We search for the strain along [1-100] under uniaxial stress that brings the volume per atom of SrCaO2 (P-6m2) to 15.478 Å³ within 0.010 Å³, using rigid-ion Morse in LAMMPS. The setup permits calculations at -1, 0, +1 and +2 % and at no other settings.

The search begins at +1 %, which gives 15.413 Å³.

The current result is too low, and stretching a crystal usually gives it more volume. The search therefore tries +2 % next and obtains 15.485 Å³.

That meets the target of 15.478 Å³ within the tolerance, and the search stops.